For TaRu (Imma), which share of Ru replaced by Os brings the mean nearest-neighbour distance to 2.6737 Å, within 0.0010 Å? Each trial is a PBEsol calculation in VASP. The available settings are 0, 25, 50, 75 and 100 %. There are no runs at any other setting.

The first calculation, at 0 %, yields 2.6707 Å.

We started at one end of the settings and landed too low. So the search continues on the only side left, with 25 %, giving 2.6737 Å. This lies within the tolerance of the target, and the search is done.